# Finding the strain along [001] under uniaxial stress that gives Al5Sb2As2P (Cm) a chosen volume per atom

The question is this. At what strain along [001] under uniaxial stress does the volume per atom of Al5Sb2As2P (Cm) reach 25.745 Å³, within 0.040 Å³? We answer it with PBE calculations in VASP. We can only run the calculations at -2.4, -1.2, 0, +1.2 and +2.4 %.

Run one, at 0 %, returns 25.414 Å³.

So far the value is too low. Since stretching a crystal usually gives it more volume, the search moves to +2.4 %. The result is 25.770 Å³.

The target is met, so the search finishes.

To hit 25.745 Å³ exactly, one would need about +2.23 %, by interpolation between the runs.